Among 12 crystals that contain platinum, I searched for a bulk modulus of 174.35 GPa within 9.00 GPa, running PET-MAD-S 1.6 in UPET for one candidate at a time. Known volumes per atom from earlier calculations, per candidate:

\begin{tabular}{lrr}
\hline
candidate & structure & volume per atom (Å³) \\
\hline
K2PtF4 & P4/mmm & 18.2 \\
Rb2PtI6 & Fm-3m & 40.5 \\
PtMoS4 & Imma & 19.5 \\
PdPtSiGe & P2\_1/m & 15.7 \\
TiNbPtRu & P4mm & 15.6 \\
PtTe2 & Pa-3 & 24.9 \\
PdPtTe2 & R3m & 23.6 \\
CuPt2W & P4/mmm & 14.5 \\
ZnPtSe2 & C2/m & 20.6 \\
NbPtRu2 & P4/mmm & 14.8 \\
PtRu7 & Fmm2 & 13.7 \\
Zr3TiPt4Si4 & Pm & 16.0 \\
\hline
\end{tabular}

Previous results for crystals that contain platinum say that a larger volume per atom mostly means a lower bulk modulus, at least within this group. The search relies on that.

I started with TiNbPtRu. Result: 187.87 GPa. That is above target. Next is Zr3TiPt4Si4, with a larger volume per atom of 16.0 Å³. Result: 171.04 GPa. This crystal meets the target within the tolerance. Total: two runs.